The question is at what thickness of a film with (100) faces the density of states near the Fermi level of Nb2C (Pnma) equals 0.99 states/eV per atom, give or take 0.02 states/eV per atom. Each run is a PBEsol calculation in GPAW. The available settings are 5.4, 10.9, 16.3 and 21.7 Å, and no others.

The search begins at 21.7 Å, with a result of 0.50 states/eV per atom. Too low on the first run, at the edge of the range. Only one direction is left to search. With 16.3 Å, the result is 0.55 states/eV per atom. Closer, but not there yet. We continue to 5.4 Å and get 0.98 states/eV per atom. Close enough to the target of 0.99 states/eV per atom. The search ends after three runs.

Below is a summary of the runs, in the sequence they were carried out.

```
thickness (Å)  DOS within 0.2 eV of the Fermi level (states/eV per atom)
21.7                                                                0.50
16.3                                                                0.55
5.4                                                                 0.98
```